Calculations with MACE-MPA-0 in MACE 0.3.16 locate the biaxial strain in the (100) plane that brings the density of Ga2In2Te3Se (Fmm2) to 5.714 g/cm³, within 0.030 g/cm³. The computed data cover only the settings -3, -1.5, 0, +1.5 and +3 %.

Initially, at 0 %, the value is 5.661 g/cm³. It is known that stretching a crystal usually lowers its density. As the value obtained so far is too low, -3 % is chosen next and yields 5.921 g/cm³. As -3 % and 0 % bracket the target, the intermediate setting -1.5 % is chosen, with 5.790 g/cm³. Neither -1.5 % nor 0 %, adjacent among the available settings, gives a result within the tolerance of the target value, although the target of 5.714 g/cm³ lies between them. The best available is 0 %, at 5.661 g/cm³. The straight line joining the two results meets the target at about -0.6 %.